### The minimum direct gap of Ba2TiSnO6 (P4/mmm) as a function of pressure, and where it hits the target

We look for the pressure that brings the minimum direct gap of Ba2TiSnO6 (P4/mmm) to 3.46 eV, within 0.01 eV, calculating each setting with HSE06 in VASP 6.6.1. All structures used here come from a prior relaxation with PBE. The settings available for the runs are 0, 4, 8 and 16 GPa, and no others.

We start at 0 GPa and get 3.27 eV. The value from the first run, made at the extreme setting, is too low. With only one direction left, we take 4 GPa next. The result is 3.40 eV. We keep going in the same direction, to 16 GPa, since the last step did not go far enough. The result is 3.54 eV. A straight line through the last two runs reaches the target at about 9.1 GPa. The nearest available setting is 8 GPa, which gives 3.46 eV. This meets the target of 3.46 eV within the tolerance. The search is complete.